The search looks among 12 crystals of four elements for one with a minimum direct gap of 3.9 eV, within 0.3 eV. Candidates are calculated one by one with GLLB-SC in GPAW 26.7.0. Structures used here come from an earlier relaxation with PBEsol.

For each candidate, the mean atomic mass is known in advance:

```json
[
  {"candidate": "AlGaCdTe4 (I-4)", "mean atomic mass (u)": 102.79},
  {"candidate": "MgCd2Te2Se (P3m1)", "mean atomic mass (u)": 97.22},
  {"candidate": "LiTaGeO5 (C2/c)", "mean atomic mass (u)": 42.56},
  {"candidate": "MgCd2HgTe4 (Cm)", "mean atomic mass (u)": 120.01},
  {"candidate": "Pb3TeSeS (I4mm)", "mean atomic mass (u)": 143.37},
  {"candidate": "Cu2ZnSnS4 (I-4)", "mean atomic mass (u)": 54.93},
  {"candidate": "SrTe2C2N2 (C2/c)", "mean atomic mass (u)": 56.41},
  {"candidate": "KCNO (R3m)", "mean atomic mass (u)": 20.28},
  {"candidate": "BaLiGaP2 (I-4m2)", "mean atomic mass (u)": 55.19},
  {"candidate": "CsRbSnF6 (P3m1)", "mean atomic mass (u)": 50.12},
  {"candidate": "Sc2GaInO6 (R3)", "mean atomic mass (u)": 37.04},
  {"candidate": "ZnCd2SeS2 (Imm2)", "mean atomic mass (u)": 72.22}
]
```

Earlier data on crystals of four elements show that the minimum direct gap is mostly smaller where the mean atomic mass is higher. This holds for crystals of four elements and directs the search.

1. The search starts with CsRbSnF6, which gives 9.5 eV.
2. Too high, so the search moves to a higher mean atomic mass. MgCd2HgTe4, with 120.01 u, gives 1.5 eV.
3. Linear estimation places the target at a mean atomic mass near 99.04 u. Among the candidates left, MgCd2Te2Se lies nearest, at 97.22 u, and its result is 2.0 eV.
4. Too low, so the search moves to a lower mean atomic mass. SrTe2C2N2, with 56.41 u, gives 3.8 eV.

The crystal matches the target of 3.9 eV. The search ends after four runs.